**Shear strain between [0001] and [11-20] required for a given mean nearest-neighbour distance in SnS2 (CdI2 type)**

Task: find the shear strain between [0001] and [11-20] at which SnS2 (CdI2 type) has a mean nearest-neighbour distance of 2.5895 Å (tolerance 0.0004 Å). Calculations are run with rev-vdW-DF2 in VASP. The available settings are limited to 0, +1.2, +2.4 and +3.6 %.

Starting at 0 %, a value of 2.5945 Å is found. +1.2 % was chosen next, because the first run, made at one end of the range, had given a value that was too high and left settings on only one side. It gave 2.5919 Å.

The last two runs, joined by a straight line, put the target near +2.3 %. At +2.4 %, the nearest available setting, 2.5892 Å is obtained. The value is within the tolerance, and the search was stopped here, after three runs.